We sought the crystal among 13 crystals with the half-Heusler structure that contain germanium whose Fermi velocity is 8.46 ×10⁵ m/s, within 0.20 ×10⁵ m/s. The Fermi velocity was calculated for one candidate at a time with PBEsol in VASP 6.6.1.

The table below lists the mean nearest-neighbour distance of each candidate, taken from earlier calculations.

```
candidate  mean nearest-neighbour distance (Å)
PtIrGe                                    2.49
ZnInGe                                    2.78
NiGeC                                     2.24
NiReGe                                    2.42
InCdGe                                    2.88
InAuGe                                    2.77
AlAgGe                                    2.65
CoSiGe                                    2.36
InCuGe                                    2.67
NiSiGe                                    2.40
RuSiGe                                    2.49
AlCuGe                                    2.52
MgInGe                                    2.85
```

For crystals with the half-Heusler structure that contain germanium, earlier results indicate that the Fermi velocity is mostly higher where the mean nearest-neighbour distance is larger. The choice of candidates follows this trend.

RuSiGe was calculated first and gave a Fermi velocity of 4.81 ×10⁵ m/s. Since the value was below the target, we chose a crystal with a larger mean nearest-neighbour distance. The choice was ZnInGe, at 2.78 Å, which gave 9.27 ×10⁵ m/s. The last two results define a straight line that reaches the target at a mean nearest-neighbour distance of about 2.73 Å. The nearest remaining candidate, InAuGe with 2.77 Å, gave 9.13 ×10⁵ m/s. With the result above the target, we turned to AlAgGe, whose mean nearest-neighbour distance of 2.65 Å is smaller. It yielded 8.35 ×10⁵ m/s. It is therefore the crystal that was looked for. The search required four runs.